Which pressure gives SrTiO3 (cubic perovskite) a volume per atom of 11.71 Å³? A deviation of up to 0.05 Å³ is accepted. The volume per atom is calculated with PBE in Quantum ESPRESSO. The choice of setting is limited to 0, 4, 8, 12 and 16 GPa.

Start at 0 GPa. This gives 12.22 Å³. The result is too high, and pressure lowers the volume per atom. So 4 GPa is the next setting. It yields 11.95 Å³. By a linear estimate, the target lies at about 7.6 GPa. The closest available setting is 8 GPa, and it gives 11.70 Å³. This meets the target, 11.71 Å³, within the tolerance. The search took three runs.